Biaxial strain in the (0001) plane required for a given strain normal to the plane of Sn3TeSe2 (P-3m1)

At what biaxial strain in the (0001) plane does Sn3TeSe2 (P-3m1) have a strain normal to the plane of 1.8 %, within 0.2 %? Calculations with PBEsol in GPAW answer this. Of all possible settings, only -1.5, -0.75, +0.75 and +1.5 % are covered by calculations.

The first run, at +0.75 %, gives -0.8 %. At this point the value is too low. From physics, a crystal that is stretched in a plane usually gets thinner across it, so -1.5 % comes next, with a result of 1.7 %. That result meets the target of 1.8 % within the tolerance, so no further runs are needed.